For Sr2ZrRuO6 (I4/m), the aim is a lattice parameter c of 8.040 Å, within 0.002 Å. The question is what pressure gets there, and PBEsol calculations in VASP answer it. The calculations can only be run at a fixed set of settings: 0, 1.5, 3 and 4.5 GPa.

To begin with, a calculation at 0 GPa yields 8.075 Å. It is well established that pressure usually shortens the lattice parameters. Given that the current value is too high, 1.5 GPa is the natural next choice, and it yields 8.058 Å.

Going by a straight line through the last two runs, the target should be near 3.1 GPa. The nearest setting, 3 GPa, produces 8.041 Å. That meets the target within the tolerance, so no further runs are needed.

Here are all of those runs side by side, in the order in which they were carried out.

| pressure (GPa) | c (Å) |
|---|---|
| 0 | 8.075 |
| 1.5 | 8.058 |
| 3 | 8.041 |